**Solving for pressure: the density of GaSb (zinc blende)**

For GaSb (zinc blende), we search for the pressure at which the density equals 5.982 g/cm³ within 0.020 g/cm³. All runs use PET-OMAD-S in UPET. Only 0, 1, 2, 3 and 4 GPa are available as settings for the runs.

At 0 GPa, the first calculation yields 5.576 g/cm³. We know that pressure raises the density. With the current value too low, this points to 2 GPa, which yields 5.792 g/cm³. A straight line through the last two runs reaches the target at about 3.8 GPa. The nearest available setting, 4 GPa, gives 5.981 g/cm³. The result meets the target 5.982 g/cm³ within the tolerance, and we stop here after three runs.